Which pressure gives Co4RuSi10 (C2/m) the wanted lattice parameter c

To find the pressure at which Co4RuSi10 (C2/m) has a lattice parameter c of 8.99 Å (within 0.01 Å), I ran WC calculations in SIESTA. Calculations can only be done at 0, 2, 4 and 8 GPa.

The first run, at 0 GPa, gives 9.16 Å. So far the value is too high. The next setting follows from the fact that pressure usually shortens the lattice parameters, which points to 4 GPa. Its result is 9.07 Å.

A linear estimate from the last two points puts the target near 7.6 GPa. The closest setting that can be run is 8 GPa, and it gives 9.00 Å. That result is within the tolerance of the target, which ends the search.